This record addresses the following question: at which strain along [11-20] under uniaxial stress does the volume per atom of ZrS2 (CdI2 type) reach 22.08 Å³, within 0.02 Å³? The answer is determined by calculations with rev-vdW-DF2 in VASP 6.6.1. Results exist for the settings -2.4, -1.6, -0.8 and 0 % only. Intermediate settings were not computed.

The first run, at 0 %, gives 22.39 Å³. As stretching a crystal usually gives it more volume, and the value obtained so far was too high, the search continued with −0.8 %. The result was 22.27 Å³. A straight line through the last two runs reaches the target at about −2.07 %. The nearest available setting is −2.4 %, which gives 22.03 Å³. Since the target falls between the values at −2.4 % and −0.8 %, −1.6 % is chosen next, yielding 22.15 Å³. The search ends without a match. Settings −2.4 % and −1.6 % are neighbours, and their results bracket 22.08 Å³, yet both fall outside the tolerance. Linear interpolation places the target at roughly −2.07 %. The nearest result is that of −2.4 %, namely 22.03 Å³.

The following table gives all runs described above, in the order in which they were made.

| strain (%) | volume per atom (Å³) |
|---|---|
| 0 | 22.39 |
| −0.8 | 22.27 |
| −2.4 | 22.03 |
| −1.6 | 22.15 |